For Ba2HfTiO6 (Fm-3m), at which biaxial strain in the (001) plane does the density come to 7.30 g/cm³ within 0.01 g/cm³? This is settled by PBEsol calculations in VASP. Only 0, +0.75, +1.5 and +2.25 % are on offer as run settings.

Starting at 0 %, the result is 7.37 g/cm³. Current result too high. Physically, stretching a crystal usually lowers its density. That points towards +0.75 %, which returns 7.30 g/cm³. Inside the tolerance, so no further runs are needed. Two runs in all.